The task is to identify which of 12 point defects in crystals that contain scandium reaches a substitution energy of 3.6 eV within 0.2 eV. Calculations with PBEsol in VASP treat one candidate at a time. The table below lists the change in volume per atom of every candidate, taken from earlier calculations.

| candidate | crystal structure | defect | change in volume (%) |
|---|---|---|---|
| ScTaSiGeO8 | I-4m2 | Nb-doped, cell of 48 atoms | -0.019 |
| Sc3AlN | Pm-3m | Zn-doped, cell of 35 atoms | -0.171 |
| YScAl2N4 | R-3m | C-doped, cell of 32 atoms | 0.771 |
| ScTaPd6 | P4/mmm | Cd-doped, cell of 32 atoms | 0.169 |
| Sc4In3N7 | C2/m | Se-doped, cell of 28 atoms | 5.338 |
| ScTaSi2O8 | I-4m2 | In-doped, cell of 36 atoms | 5.132 |
| ScTe | NiAs type | In-doped, cell of 36 atoms | 1.982 |
| Mg2Sc | P6_3/mmc | Cd-doped, cell of 24 atoms | -0.794 |
| Sc3In | Cu3Au type | Sn-doped, cell of 32 atoms | -0.198 |
| YScO3 | R32 | Cl-doped, cell of 30 atoms | 3.910 |
| ScAl2 | cubic Laves | Hf-doped, cell of 24 atoms | -0.724 |
| ScTaFe2 | Heusler | Ni-doped, cell of 32 atoms | 0.319 |

Earlier results for point defects in crystals that contain scandium show that those with a larger change in volume per atom mostly have a higher substitution energy. This guides the choice of candidates.

1. First, Zn-doped Sc3AlN is calculated, giving a substitution energy of 0.4 eV.
2. The result lies below the target. The search therefore moves to In-doped ScTe, whose change in volume per atom is larger at 1.982 %, and obtains 2.3 eV.
3. A straight line through the previous two results reaches the target at a change in volume per atom of about 3.455 %. Calculating Cl-doped YScO3, the closest remaining candidate at 3.910 %, gives 4.2 eV.

After three runs, the search is closed without a result. The rule used to guide it, combined with the values found, requires a change in volume per atom between 1.982 % and 3.910 %, and none of the candidates not yet tried lies in that range. Of the crystals computed, Cl-doped YScO3 came closest, with 4.2 eV.